The question addressed here is which of 11 crystals that contain gallium has an effective electron mass of 0.192 mₑ, within 0.020 mₑ. The effective electron mass is calculated with revTPSS in VASP 6.6.1, one candidate at a time. Prior to these calculations, all structures were relaxed with r2SCAN. The table below gives, for each candidate, the minimum direct gap from earlier calculations.

<table>
<tr><th>candidate</th><th>minimum direct gap (eV)</th></tr>
<tr><td>Sc2Ga2InN5 (R3m)</td><td>1.4</td></tr>
<tr><td>GaPbBO4 (Pnma)</td><td>3.4</td></tr>
<tr><td>GaInCu2O4 (P2/m)</td><td>0.6</td></tr>
<tr><td>MgScGaO4 (R3m)</td><td>3.4</td></tr>
<tr><td>Zn2AlGa3O8 (R-3m)</td><td>3.0</td></tr>
<tr><td>Ga2In2GeO8 (C2/m)</td><td>1.7</td></tr>
<tr><td>GaSnBO4 (Pnma)</td><td>3.2</td></tr>
<tr><td>Sc3GaO6 (R3)</td><td>4.6</td></tr>
<tr><td>Al2Ga3InN6 (Cm)</td><td>1.5</td></tr>
<tr><td>Sc2GaIn2N5 (R-3m)</td><td>1.7</td></tr>
<tr><td>BaGaBO4 (Pnma)</td><td>3.9</td></tr>
</table>

In earlier results for crystals that contain gallium, the minimum direct gap and the effective electron mass mostly rise together: a larger minimum direct gap goes with a larger effective electron mass. This is used to select candidates.

A first calculation for GaPbBO4 yields 0.714 mₑ. Since the value is too high, a candidate with a smaller minimum direct gap follows, namely Ga2In2GeO8 with 1.7 eV. The calculation gives 0.229 mₑ. With the value too high, Al2Ga3InN6 is chosen next for its smaller minimum direct gap of 1.5 eV. Its result is 0.183 mₑ. This crystal is the one looked for, and no further candidates need to be examined.